Targeting a specified minimum direct gap in GaInO3 (P6_3/mmc) through control of pressure

Calculations with PBEsol, performed in VASP 6.6.1, are used to determine the pressure at which the minimum direct gap of GaInO3 (P6_3/mmc) equals 1.998 eV to within 0.010 eV. Within this study, a crystal can be evaluated at 0, 1.5, 3 and 6 GPa only.

The initial setting is 0 GPa. This gives 1.743 eV. The initial calculation was made at an extreme setting and produced a value below the target. This leaves only settings on one side, and the search proceeds to 3 GPa, for which the result is 1.872 eV.

The last two results, joined by a straight line, point to about 5.9 GPa. Calculation at the nearest available setting, 6 GPa, returns 1.995 eV. The result lies within the tolerance, so the search is concluded.

The table that follows lists each of the runs described above, ordered as they were performed.

<table>
<tr><th>pressure (GPa)</th><th>minimum direct gap (eV)</th></tr>
<tr><td>0</td><td>1.743</td></tr>
<tr><td>3</td><td>1.872</td></tr>
<tr><td>6</td><td>1.995</td></tr>
</table>